# Screening crystals that contain caesium for a target minimum direct gap

Using WC in ABINIT, we calculate the minimum direct gap of 8 crystals that contain caesium in sequence until one reaches 3.22 eV within 0.10 eV. Prior relaxation of the structures used PBEsol. For all candidates, the mean atomic mass is available beforehand:

```
candidate    structure  mean atomic mass (u)
Cs2NaScBr6       Fm-3m                    81
Cs2IF           P4/mbm                   103
Cs2Pt3Se2S2       Fmm2                   119
CsRbSnI3Br3         C2                   106
CsRbYTlCl6       F-43m                    72
Cs2PtCl6         Fm-3m                    75
CsRbTlSbCl6      F-43m                    76
CsGeI2Br            Cm                   108
```

Among crystals that contain caesium, previous calculations indicate that those with a higher mean atomic mass tend to have a smaller minimum direct gap. The search uses this trend. Starting with Cs2Pt3Se2S2, we obtain a minimum direct gap of 1.45 eV. The result falls short of the target. We turn to Cs2IF, whose mean atomic mass is lower at 103 u, and obtain 3.25 eV. After two runs, this crystal is identified as the one sought.